Calculations with PBE+D3(BJ), performed in VASP, are used to find the strain along [100] under uniaxial stress that brings the mean nearest-neighbour distance of Sb2Se2O (P4/nmm) to 2.505 Å within 0.001 Å. Runs can be carried out at -3, -2, -1 and 0 % and at no other settings.

The initial run is performed at 0 % and gives 2.512 Å. The last value was found to be too high. This points to the side of −2 %, because stretching a crystal usually moves its atoms apart, and a value of 2.500 Å was obtained with that setting. The last two runs define a straight line that meets the target near −1.2 %. The closest setting that can be used is −1 %, which gives 2.506 Å. The result therefore agrees with the target of 2.505 Å within the tolerance, so no further runs were made. In total, three runs were required.